Target: minimum direct gap of 1.494 eV (tolerance 0.200 eV). Candidates: 11 crystals that contain gallium. Method: HSE06@PBE, GPAW, one candidate per run. Input structures: relaxed with PBEsol. The candidates and their known mean atomic mass:

| candidate | structure | mean atomic mass (u) |
|---|---|---|
| AlGa4BAs6 | Cm | 63.85 |
| Ga4SiSnO10 | Amm2 | 36.60 |
| GaNO4 | I-4 | 24.62 |
| AlGa2SbP2 | Cm | 58.36 |
| GaAgO2 | P6_3/mmc | 52.40 |
| Al4Ga3As5P2 | Cm | 53.83 |
| MgGa2Se2S2 | C2 | 55.12 |
| GaBN2 | R3m | 27.14 |
| AlGaAsP | P3m1 | 50.65 |
| Ga4Sb2AsP | Cm | 78.54 |
| GaInN2 | P6_3mc | 53.14 |

In earlier results for crystals that contain gallium, mean atomic mass and minimum direct gap mostly move in opposite directions: a higher mean atomic mass means a smaller minimum direct gap. This informs which candidate is tried.

The first candidate is Al4Ga3As5P2. Its minimum direct gap is 2.369 eV.

Above target. A candidate with a higher mean atomic mass is taken: AlGa2SbP2, mean atomic mass = 58.36 u, giving 1.467 eV.

This crystal is the one that was looked for.